Searching among titanium-doped crystals for a wanted change in volume per atom

Calculations with SevenNet-0+D3(BJ) in SevenNet 0.13.0 are used to identify which of 10 titanium-doped crystals reaches a change in volume per atom of −2.1 %, within 0.2 %, by taking the candidates one at a time.

Earlier calculations give the distance to the site's neighbours of each candidate, and these values are listed in the table below.

```
candidate    crystal structure                                                               defect  mean distance to neighbours (Å)
ZrSnSe4                  P-3m1                                           Ti-doped, cell of 24 atoms                             2.57
YScInN3                   P3m1                                           Ti-doped, cell of 24 atoms                             2.24
BiSb3Te5Se                 R3m                                           Ti-doped, cell of 30 atoms                             2.78
Bi3SbTe3Se3                 Cm                                           Ti-doped, cell of 30 atoms                             2.71
AlBiO3                     R3c                                           Ti-doped, cell of 40 atoms                             1.97
Na3VO4                   I-42m                                           Ti-doped, cell of 32 atoms                             1.83
ScAlGaN3                  P3m1                                           Ti-doped, cell of 24 atoms                             2.13
Ta2O5                     Cmmm                                           Ti-doped, cell of 28 atoms                             1.99
SnO2                      Cmmm  Ti-doped, −2.4% biaxial strain in the (110) plane, cell of 24 atoms                             1.98
NaLiNbSbO6                  R3                                           Ti-doped, cell of 40 atoms                             1.99
```

For titanium-doped crystals, earlier results suggest that the distance to the site's neighbours and the change in volume per atom tend to move in opposite directions: a larger distance to the site's neighbours mostly comes with a smaller change in volume per atom. This guides the choice of candidates.

The search begins with Ti-doped NaLiNbSbO6, which yields −0.3 %. Being above the target, the result points toward a larger distance to the site's neighbours, so we calculate Ti-doped YScInN3 (2.24 Å) and find −3.5 %. A straight line through the last two results puts the target at a distance to the site's neighbours of about 2.13 Å. Of the candidates left, Ti-doped ScAlGaN3 comes nearest, at 2.13 Å, and it gives −2.2 %. With that, the search is over, since this crystal matches the target within the tolerance after three runs.